Using UPET with PET-OMat-S, the isotopically pure lattice thermal conductivity at 300 K is calculated for one candidate at a time, to find which of 12 crystals that contain copper has a value of 13.84 W/(m K), within 0.90 W/(m K). Earlier calculations give the Debye temperature for every candidate, as shown in the following table.

| candidate | structure | elastic Debye temperature (K) |
|---|---|---|
| GaCuHg2Te4 | I-4 | 169.4 |
| ZnCu2GeSe4 | I-4 | 268.7 |
| Li2CuSb | F-43m | 308.5 |
| InCuSe2 | I-42d | 218.9 |
| CuInS2 | I-42d | 276.5 |
| GaIn2Cu3O6 | C2/m | 383.3 |
| GaCuHg2Se4 | I-4 | 190.8 |
| AlCuO2 | R-3m | 592.4 |
| ScIn2Cu3O6 | C2/m | 392.2 |
| AlIn2Cu3O6 | C2/m | 432.6 |
| CuScO2 | R-3m | 456.4 |
| GaCuHg2S4 | I-4 | 235.0 |

The choice of candidates was guided by a trend seen in earlier results for crystals that contain copper: those with a higher Debye temperature mostly have a higher isotopically pure lattice thermal conductivity at 300 K.

The search starts with GaCuHg2Te4, which gives 1.30 W/(m K).

The value is too low. The next choice is therefore CuInS2, which has a higher Debye temperature of 276.5 K, and its result is 7.24 W/(m K).

A straight line through the two latest results points to a Debye temperature near 395.5 K. The remaining candidate closest to this is ScIn2Cu3O6 (392.2 K). The calculation yields 11.52 W/(m K).

A linear estimate points to a Debye temperature of about 454.9 K. Among the remaining crystals, CuScO2 is closest (456.4 K). For it, 23.53 W/(m K) is found.

The result lies above the target, so AlIn2Cu3O6 is tried next, as its Debye temperature is lower (432.6 K). It gives 13.30 W/(m K).

With this value inside the tolerance, this crystal is the one that was looked for.